The question here is at which pressure the lattice parameter a of GaB2PN2 (P3m1) reaches 2.95 Å, to within 0.01 Å. We answer it with PET-OMat-S calculations in UPET. Runs were not possible at arbitrary settings. We could use 0, 5, 10 and 15 GPa and no others.

We begin at 10 GPa and obtain 2.97 Å.
The result so far is too high. Since pressure usually shortens the lattice parameters, the next setting should lie on the side that corrects this, so we ran 15 GPa, which gave 2.95 Å.
This result meets the target within the tolerance, so we stopped the search at this point.